Runs with r2SCAN in the unnamed plane-wave code search for the share of Se replaced by Te that brings the lattice parameter a of Mo3Se4 (R-3) to 9.7072 Å, within 0.0070 Å. At 0, 3.12, 6.25 and 12.5 % a run is possible, and at no other setting.

The first run, at 12.5 %, gives 9.8472 Å. Already at an end of the range, the first run gave a value that is too high. That leaves settings on one side only. Next is 3.12 %, which gives 9.7419 Å. The last two results, joined by a straight line, point to about 0.0 %. At 0 %, the closest setting, the value is 9.7036 Å. This lies within the tolerance. Done in three runs.